Finding the pressure that gives Au4NF (P-43m) the wanted volume per atom

Here the target is a volume per atom of 18.767 Å³ for Au4NF (P-43m), within 0.080 Å³, and the quantity we vary is the pressure. Calculations are done with r2SCAN in VASP 6.6.1. Keep in mind that calculations are available only at 0, 2.5, 5 and 10 GPa, so the answer has to be one of these settings.

A first run at 2.5 GPa gives 18.230 Å³.
So far the result is too low. Recall that pressure lowers the volume per atom. Following that, we try 0 GPa next and obtain 18.732 Å³.
This is within the tolerance, so the search stops here.